Locating a crystal with a set quasiparticle mass enhancement among crystals that contain calcium

Which of 9 crystals that contain calcium has a quasiparticle mass enhancement of 1.339, within 0.030? The quasiparticle mass enhancement is calculated with PBEsol+DMFT in w2dynamics 1.1.5 on the bands of Quantum ESPRESSO 7.5, one candidate at a time. The structures used here were relaxed with r2SCAN in advance. The DMFT results are for the paramagnetic state at 600 K. Earlier calculations provide the maximum lasting d-shell moment listed below for each candidate.

| candidate | max. lasting moment of a d shell (μB) |
|---|---|
| CaFeAsF (P4/nmm) | 0.6 |
| CaVO3 (Pnma) | 0.4 |
| SrCaRu2O6 (P4/mmm) | 1.1 |
| SrCaNi8Sn4 (I422) | 0.1 |
| Ca2VO4 (I4/mmm) | 0.6 |
| CaNbO3 (R-3c) | 0.2 |
| SrCa5V4O14 (Amm2) | 0.5 |
| Ca2Ti2O5 (P4/mmm) | 0.1 |
| Ca2NbO4 (I4/mmm) | 0.3 |

Earlier results for crystals that contain calcium show that a larger maximum lasting d-shell moment mostly goes with a larger quasiparticle mass enhancement. This guides the choice of candidates.

The search starts with SrCaRu2O6, which gives 2.251. This is too high, so the next candidate has a smaller maximum lasting d-shell moment: Ca2NbO4, with 0.3 μB. It gives 1.350. That is close enough to the target, and this crystal is the one looked for.